Selection among crystals that contain lead by Debye temperature

Among 13 crystals that contain lead, one with a Debye temperature of 211.3 K to within 10.0 K is sought. Candidates are calculated one after another, using PBEsol in VASP. The table below lists the volume per atom of each candidate, taken from earlier calculations.

```
candidate,structure,volume per atom (Å³)
LaSnPb2,P4/mmm,28.25
MgPb3S4,R-3m,23.62
CaPb3Se4,Pm-3m,27.79
Sr2TiPbO6,Fm-3m,13.36
Cs2CdPbF6,Fm-3m,19.93
SnPbO3,R-3,16.48
TiSnPb2O6,P4mm,13.17
Mg8Ge3Pb,Pm-3m,22.65
Rb2PbCl6,Fm-3m,29.43
Cs2PbCl6,Fm-3m,31.44
CdSnPbSe3,P3m1,25.68
Sr3PbF8,Pm-3m,16.25
Sc2SnPbO6,R3,12.97
```

Earlier results for crystals that contain lead show that those with a larger volume per atom mostly have a lower Debye temperature. This guides the choice of candidates. The first candidate is TiSnPb2O6, with a calculated Debye temperature of 355.9 K. As the result lies above the target, Mg8Ge3Pb is chosen next for its larger volume per atom of 22.65 Å³. It yields 364.4 K. Contrary to expectation from the volume per atom, the result for Mg8Ge3Pb is further from the target. The search proceeds with the remaining candidates. With the value too high, the next choice is Cs2PbCl6, whose volume per atom of 31.44 Å³ is larger. The calculation gives 126.8 K. The last two results, taken on a straight line, reach the target at a volume per atom of approximately 28.31 Å³. The candidate closest to this value is LaSnPb2 (28.25 Å³), for which the result is 178.3 K. A straight line through the last two results places the target at a volume per atom of about 26.21 Å³. Of the remaining candidates, CdSnPbSe3 comes closest, at 25.68 Å³, and gives 205.8 K. The result agrees with the target of 211.3 K within the tolerance, and this crystal is therefore the one that was sought.